Selecting among crystals that contain scandium by formation energy

We seek, among 9 crystals that contain scandium, a crystal whose formation energy equals −2.216 eV/atom to within 0.100 eV/atom, calculating the formation energy of each candidate in turn with the unnamed code using PBEsol. Previous calculations have established the volume per atom for each candidate, and the table that follows gathers these results.

<table>
<tr><th>candidate</th><th>structure</th><th>volume per atom (Å³)</th></tr>
<tr><td>La3ScO</td><td>Pm-3m</td><td>25.53</td></tr>
<tr><td>ScGa3O6</td><td>R-3</td><td>10.70</td></tr>
<tr><td>LuScZr2O7</td><td>Imma</td><td>12.24</td></tr>
<tr><td>LaLuSc2O6</td><td>R32</td><td>12.55</td></tr>
<tr><td>Sc3GaInN5</td><td>R3m</td><td>11.07</td></tr>
<tr><td>ScAlAsN</td><td>P3m1</td><td>17.78</td></tr>
<tr><td>ScNbMo2</td><td>P2/m</td><td>16.81</td></tr>
<tr><td>ScZn2Te3H</td><td>P-6m2</td><td>19.88</td></tr>
<tr><td>ScAlGa</td><td>Imma</td><td>17.21</td></tr>
</table>

The choice of candidates was guided by earlier results for crystals that contain scandium, in which a larger volume per atom is mostly accompanied by a higher formation energy.

Beginning with ScAlGa, one obtains a formation energy of −0.553 eV/atom.

The value lies above the target, which points to a candidate whose volume per atom is smaller. For ScGa3O6, with 10.70 Å³, the result is −2.262 eV/atom.

This value matches the target of −2.216 eV/atom within the tolerance, so this crystal is the one sought.